The task is to find the biaxial strain in the (100) plane at which BPO4 (I-4) has a density of 2.698 g/cm³, to within 0.008 g/cm³. The calculations use PBEsol in Quantum ESPRESSO. The data set covers the settings 0, +1, +2 and +3 % and no others.

We begin at 0 %, where the calculation gives 2.748 g/cm³. The value so far is too high. Since stretching a crystal usually lowers its density, the next setting to try is +2 %, which gives 2.642 g/cm³. Drawing a straight line through the last two points gives about +0.9 % for the target. The nearest setting we can use is +1 %. It gives 2.694 g/cm³. That result is close enough to the target of 2.698 g/cm³, and no further runs are needed.